Screening crystals of space group P422 by elastic constant C12

This memo tracks a search through 11 crystals of space group P422 for an elastic constant C12 of 165 GPa, within 6 GPa. Each candidate is run separately with PET-OMat-S in UPET 0.3.1.

The volume per atom for each candidate is already known from earlier calculations:

```
candidate   volume per atom (Å³)
In8Co2AgAu                  20.8
Nb8AlNi2Si                  16.5
HfTi2RuO8                   10.1
HfTi2VO8                    10.1
ZrWSe8                      23.0
HfTi2NbO8                   10.5
TaVSe8                      22.1
TaVS8                       17.9
TaWSe8                      22.7
TaNbSe8                     22.9
HfWTe8                      30.3
```

Earlier work on crystals of space group P422 gives a useful rule of thumb: larger volume per atom, mostly lower elastic constant C12. That is what steers the next pick. For the first candidate, ZrWSe8, the elastic constant C12 is 24 GPa. Too low. Next is TaVS8, whose volume per atom is smaller at 17.9 Å³, and it gives 36 GPa. Below target, so on to HfTi2NbO8, where the volume per atom is smaller (10.5 Å³). It gives 144 GPa. That is too low, so we move to a crystal with a smaller volume per atom: HfTi2RuO8, at 10.1 Å³. It gives 168 GPa. So this is the one, and the search ends here.